### Thickness of a film with (001) faces as a handle on the work function of Al2Cu2Pt (C2/m)

What we want is the thickness of a film with (001) faces at which Al2Cu2Pt (C2/m) has a work function of 4.131 eV, give or take 0.010 eV. To find it, we run PBEsol calculations in VASP. One thing to keep in mind is that the structures were relaxed beforehand with a different method, PBE. Here the choice is fixed in advance: a run is possible at 4.5, 8.9, 13.4 and 17.8 Å and at no other setting.

We start at 17.8 Å and get 3.856 eV. Because the first run used an extreme setting and undershot, every remaining candidate lies on the same side. Next up is 13.4 Å, and it comes out at 3.861 eV.

The last step helped, but only partly, so we push on to 8.9 Å and get 3.871 eV. Right direction, but not far enough yet. Next is 4.5 Å, further along, with 4.129 eV. Here the result is inside the tolerance, and the search is done after four runs.

Here are all the runs from above, listed in the order they were done.

| thickness (Å) | work function (eV) |
|---|---|
| 17.8 | 3.856 |
| 13.4 | 3.861 |
| 8.9 | 3.871 |
| 4.5 | 4.129 |